### Choosing from crystals that contain zirconium on the basis of band gap

The 8 crystals that contain zirconium considered here are calculated one at a time with DD-r2SCANH in VASP, until one gives a band gap of 4.3 eV within 0.1 eV. Before these calculations, the structures were relaxed with HSE06. The known mean atomic masses of the candidates are as follows.

| candidate | structure | mean atomic mass (u) |
|---|---|---|
| Ba2ZrTiO6 | Fm-3m | 51 |
| BaZrO3 | cubic perovskite | 55 |
| ZrO2 | fluorite | 41 |
| ZrO2 | Pbcn | 41 |
| ZrHf2TiO8 | C2/m | 52 |
| ZrHfSiGeO8 | I-4m2 | 42 |
| ZrO2 | I4_1/amd | 41 |
| ZrO2 | rutile | 41 |

For crystals that contain zirconium, earlier calculations indicate that the band gap is mostly smaller where the mean atomic mass is higher. The selection of candidates follows this trend.

1. Starting with ZrO2 (I4_1/amd), one obtains 6.5 eV.
2. The result exceeds the target. The next candidate is therefore Ba2ZrTiO6, whose mean atomic mass is higher at 51 u, and it yields 4.3 eV.

That result is within the tolerance, and this crystal is therefore the one sought.